Tuning the minimum direct gap of SrHfO3 (P4/mbm) by biaxial strain in the (110) plane

Which biaxial strain in the (110) plane gives SrHfO3 (P4/mbm) a minimum direct gap of 4.01 eV, within 0.01 eV? Runs with PBE in CP2K settle it. The available settings are -4.5, -3, -1.5 and 0 %, and no others.

The run at 0 % comes first and returns 4.06 eV. The first run used an end setting of the range and its result was too high, so only settings on one side remain. The next is -3 %, which gives 3.94 eV.

The linear estimate from the last two runs is about -1.2 %, so the next run is at -1.5 %, the closest available setting: 4.01 eV. That meets the target 4.01 eV within the tolerance. Search complete after three runs.